# Searching crystals of space group P6_3/mmc for a chosen volume per atom

Using the unnamed code with PBEsol+D3(BJ), the volume per atom is calculated for one candidate at a time, to find which of 11 crystals of space group P6_3/mmc has a value of 16.29 Å³, within 0.60 Å³.

The table below lists the known mean atomic mass for each of the candidates.

| candidate | mean atomic mass (u) |
|---|---|
| WSe2 | 114 |
| WS2 | 83 |
| Ge | 73 |
| Rh | 103 |
| C | 12 |
| BN | 12 |
| Al | 27 |
| MoS2 | 53 |
| MoTe2 | 117 |
| Cu | 64 |
| In2Sb | 117 |

Among crystals of space group P6_3/mmc, a higher mean atomic mass has mostly been found together with a larger volume per atom in earlier results, so this helped decide which candidate to try next.

For the first candidate, Ge, the calculated volume per atom is 22.21 Å³.

The result lies above the target, so Al is tried next, as its mean atomic mass is lower (27 u). It gives 15.62 Å³.

The result lies below the target, so MoS2 is tried next, as its mean atomic mass is higher (53 u). It gives 16.54 Å³.

This result is close enough to the target of 16.29 Å³, so the search ends with this crystal after three runs.